This report covers a search for the biaxial strain in the (001) plane that gives SiGeO4 (Cmmm) a maximum zone-centre phonon frequency without LO shift of 860.18 cm⁻¹ within 4.00 cm⁻¹, based on PBEsol calculations in GPAW 26.7.0. Calculations are restricted to the settings -2, -1, 0, +1 and +2 %.

Starting at +2 %, the result is 840.59 cm⁻¹.
With 0 %, the next run gives 878.93 cm⁻¹. This follows from the first run, which used the outermost setting and returned a value that was too low, so only one side of the range was left to search.
The last two runs, joined by a straight line, point to roughly +1.0 %. Run at +1 %: 859.02 cm⁻¹.
This agrees with the target within tolerance, which ends the search.

The runs described above are listed below in the order in which they were carried out.

```
strain (%),"max. phonon at Γ, no LO shift (cm⁻¹)"
2,840.59
0,878.93
1,859.02
```